**A target bulk modulus among crystals that contain hafnium**

Which of 9 crystals that contain hafnium has a bulk modulus of 117 GPa, within 3 GPa? To answer this, PET-OMat-S calculations are run in UPET on one candidate after another.

The following table collects the mean nearest-neighbour distance of every candidate, taken from earlier calculations.

| candidate | mean nearest-neighbour distance (Å) |
|---|---|
| Hf4Si3Ge (P2/m) | 2.704 |
| Hf2V (P-3m1) | 2.822 |
| Hf2MnAl2Mo (Amm2) | 2.689 |
| HfWSi4 (Amm2) | 2.571 |
| ZrHf2WN4 (Cmmm) | 2.237 |
| HfTaSi8C10 (Cm) | 1.915 |
| HfVAsP (Imm2) | 2.524 |
| Hf2NiPtGe2 (P-4m2) | 2.593 |
| BaHfTe3 (Pnma) | 3.002 |

Earlier results for crystals that contain hafnium indicate that a larger mean nearest-neighbour distance mostly goes together with a lower bulk modulus. The choice of candidates was based on this. For HfWSi4, the first candidate, the bulk modulus is 151 GPa. The value exceeds the target, and the search therefore moves to a larger mean nearest-neighbour distance. For Hf4Si3Ge, with a mean nearest-neighbour distance of 2.704 Å, the result is 118 GPa. With this result the search is complete: this crystal is the one that was looked for, and it took two runs to find it.